The question here is which of 10 crystals that contain strontium has a maximum zone-centre phonon frequency without LO shift of 603 cm⁻¹, to within 20 cm⁻¹. We calculate the maximum zone-centre phonon frequency without LO shift for one candidate at a time with WC in SIESTA 5.4.2. From previous calculations, the volume per atom of each candidate is as follows.

| candidate | structure | volume per atom (Å³) |
|---|---|---|
| Sr2NbPbO6 | P4/mmm | 14.9 |
| BaSrHf2O6 | Fm-3m | 14.1 |
| SrHfO3 | cubic perovskite | 13.8 |
| Sr3Bi2O8 | R-3m | 16.9 |
| Sr2AsBr | R-3m | 32.1 |
| Sr2SiO4 | I4/mmm | 12.0 |
| Sr2ZrPbO6 | P4/mmm | 14.8 |
| SrCaPBr | P4/mmm | 27.7 |
| SrCuSeF | P4/nmm | 17.9 |
| SrGaCuP2 | I-4m2 | 18.8 |

For crystals that contain strontium, previous results suggest that the maximum zone-centre phonon frequency without LO shift is usually lower when the volume per atom is larger. This steers the search.

Starting with SrCuSeF, the result is 298 cm⁻¹.

Since the value is too low, a crystal with a smaller volume per atom comes next. That is Sr2SiO4, at 12.0 Å³, and it yields 622 cm⁻¹.

This crystal is the one sought, which ends the search after two runs.